One at a time, candidates from 13 crystals that contain oxygen are calculated with SevenNet-l3i5 in SevenNet, until one shows a Debye temperature of 592.65 K within 10.00 K. The mean atomic mass of each candidate is already known and is listed below:

```json
[
  {"candidate": "Sr2LiAuO4 (P4/mmm)", "mean atomic mass (u)": 55.39},
  {"candidate": "HfRuSn2O6 (C2/m)", "mean atomic mass (u)": 61.30},
  {"candidate": "RuGe3O8 (Immm)", "mean atomic mass (u)": 37.25},
  {"candidate": "Li2NbSbO6 (P4/m)", "mean atomic mass (u)": 32.45},
  {"candidate": "BaCaHf2O6 (P4/mmm)", "mean atomic mass (u)": 63.04},
  {"candidate": "BaSrPb2O6 (P4/mmm)", "mean atomic mass (u)": 73.53},
  {"candidate": "Hf2SiGeO8 (I-4)", "mean atomic mass (u)": 48.81},
  {"candidate": "HfRuPb2O6 (C2/m)", "mean atomic mass (u)": 79.00},
  {"candidate": "Ba2ZrNbO6 (Fm-3m)", "mean atomic mass (u)": 55.48},
  {"candidate": "MgTiGeO5 (Amm2)", "mean atomic mass (u)": 28.10},
  {"candidate": "Zr2HfNbO8 (Amm2)", "mean atomic mass (u)": 48.49},
  {"candidate": "CaGaO (P4/nmm)", "mean atomic mass (u)": 41.93},
  {"candidate": "Hf2SiGeO8 (Immm)", "mean atomic mass (u)": 48.81}
]
```

In earlier results for crystals that contain oxygen, mean atomic mass and Debye temperature have mostly moved in opposite directions, a higher mean atomic mass going with a lower Debye temperature. This helps decide which candidate to try.

Starting with Sr2LiAuO4, the Debye temperature comes out at 355.72 K.

Since the value is too low, the search turns to a lower mean atomic mass, choosing MgTiGeO5 (28.10 u). It gives 599.25 K.

This is the crystal the search was looking for, found after two runs.